We looked for the strain along [100] under uniaxial stress at which Ga2In2AsP3 (Pmm2) has a density of 4.838 g/cm³, to within 0.005 g/cm³, using PBEsol in VASP 6.6.1. Runs were only possible at -2, -1, 0, +1 and +2 %.

A first run was made at -1 % and gave 4.813 g/cm³. Because stretching a crystal usually lowers its density and the last result was too low, the next setting followed directly: -2 %. Its run gave 4.838 g/cm³. That result met the target of 4.838 g/cm³, and no further runs were made.